Matching a required density of states near the Fermi level within a set of films with (100) faces that contain vanadium

This record covers a search among 15 films with (100) faces that contain vanadium for a density of states near the Fermi level of 1.30 states/eV per atom within 0.04 states/eV per atom. The density of states near the Fermi level of each candidate was calculated individually, using PBEsol in the unnamed code.

Values of mean nearest-neighbour distance for all candidates, taken from previous calculations, were as follows.

| candidate | crystal structure | film | mean nearest-neighbour distance (Å) |
|---|---|---|---|
| VRh8(100) | – | 8 Å, Rh at the surface | 2.56 |
| VWN2(100) | Imm2 | 5.6 Å | 2.01 |
| VRh5Ir3(100) | – | 8 Å, Ir at the surface | 2.57 |
| V2In(100) | I4/mmm | 7.9 Å | 2.52 |
| CaVO3(100) | – | 8 Å, O at the surface | 1.92 |
| Li10V3Cr2Al5O20(100) | – | 10 Å, Cr at the surface | 1.85 |
| V5Se2O8(100) | – | 11 Å, Se at the surface | 1.91 |
| Nb5V2(100) | C2/m | 13.9 Å | 2.58 |
| VWO4(100) | Cmmm | 9.9 Å | 1.88 |
| Li4VFeO4F2(100) | – | 9 Å, Fe at the surface | 1.91 |
| Ta2VC3(100) | Immm | 9.2 Å | 2.09 |
| V8N(100) | P4_2/mnm | 4.3 Å | 2.14 |
| VO2(100) | Pnma | 9.3 Å | 1.81 |
| V2CoRhGe2(100) | Pmn2_1 | 5.6 Å | 2.35 |
| TaNbVWO8(100) | Imm2 | 10.0 Å | 1.90 |

The candidates were ordered using a trend found in earlier results for films with (100) faces that contain vanadium: those with a larger mean nearest-neighbour distance mostly had a higher density of states near the Fermi level.

The initial candidate, CaVO3(100), yielded a density of states near the Fermi level of 0.29 states/eV per atom. With the result too low, the search moved to a larger mean nearest-neighbour distance: Nb5V2(100) (2.58 Å), which gave 1.31 states/eV per atom. This crystal fulfilled the target, 1.30 states/eV per atom, and the search ended after two runs.